Which of 10 crystals of space group R3m that contain tellurium has a lattice parameter a of 4.345 Å, within 0.030 Å? The lattice parameter a is calculated with optB88-vdW in SIESTA 5.4.2, one candidate at a time. Already available for all candidates is the mean atomic mass:

| candidate | mean atomic mass (u) |
|---|---|
| ZnHg6Te6Se | 151 |
| ScSbTeSe2 | 90 |
| Cd2TeSe | 108 |
| AlBiSb2Te6 | 125 |
| CdSiTe2Se | 95 |
| MgCdTe2 | 98 |
| ScBiTeSe2 | 108 |
| ScSbTe2Se | 100 |
| MoTeS | 85 |
| Ge2Sb4Te5Se3 | 108 |

The selection was guided by earlier results for crystals of space group R3m that contain tellurium, according to which those with a higher mean atomic mass mostly have a larger lattice parameter a.

MoTeS is calculated first: 3.406 Å.

Since the result is too low, AlBiSb2Te6 follows, its mean atomic mass being higher at 125 u. It gives 4.325 Å.

This crystal is the one sought, and the search ends here.